The task is to find the shear strain between [001] and [100] that brings the mean nearest-neighbour distance of Ti3Al4Mo3 (Amm2) to 2.529 Å, within 0.001 Å. Each run is a calculation with PBEsol in VASP 6.6.1. Runs are possible at 0, +1.12, +2.25 and +3.38 %, and at no other setting.

A first calculation at 0 % yields 2.536 Å. The value from the first run is too high. That run used the outermost setting, so nothing lies further in that direction. We therefore turn to +1.12 %, and obtain 2.534 Å. The last two runs define a straight line. It meets the target at roughly +3.9 %. The closest setting available is +3.38 %, with a result of 2.528 Å. This lies within the tolerance of the target, so the search ends.